For Si3GeO8 (C2/m), we look for the biaxial strain in the (100) plane that brings the band gap to 4.41 eV, to within 0.02 eV, using SCAN calculations in VASP. The geometries come from an earlier relaxation with PBEsol. Runs can be done only at -1, -0.5, 0, +0.5 and +1 %, and at no other settings.

We start at 0 %, which gives 4.60 eV. That is above the target, and a single run does not show which way to move, so a second run is made at -1 %. It gives 4.81 eV. Using a straight line through the two latest runs, the estimate is about +0.90 %. The nearest setting available is +1 %. Result: 4.40 eV. This is close enough to 4.41 eV, and the search ends.

For reference, the runs described so far are collected below in the order in which they were made.

<table>
<tr><th>strain (%)</th><th>band gap (eV)</th></tr>
<tr><td>0</td><td>4.60</td></tr>
<tr><td>-1</td><td>4.81</td></tr>
<tr><td>1</td><td>4.40</td></tr>
</table>